This search looked for the strain along [110] under uniaxial stress that brought the volume per atom of Ag (fcc) to 17.91 Å³, with a tolerance of 0.01 Å³, using PBE in CP2K 2026.2. Only the settings 0, +1.2, +2.4 and +3.6 % were available for the runs.

At 0 %, the first run gave 17.80 Å³.

Because stretching a crystal usually gives it more volume, a result that was too low indicated which side to search next. The workflow ran +2.4 % and obtained 17.93 Å³.

The runs at 0 % and +2.4 % enclosed the target. A run at +1.2 %, between them, gave 17.87 Å³.

The workflow stopped without success. Neither +1.2 % nor +2.4 %, adjacent among the available settings, gave a result within the tolerance, although the target of 17.91 Å³ lay between them. +2.4 % was the closer, giving 17.93 Å³. A linear estimate put the matching setting at about +2.0 %.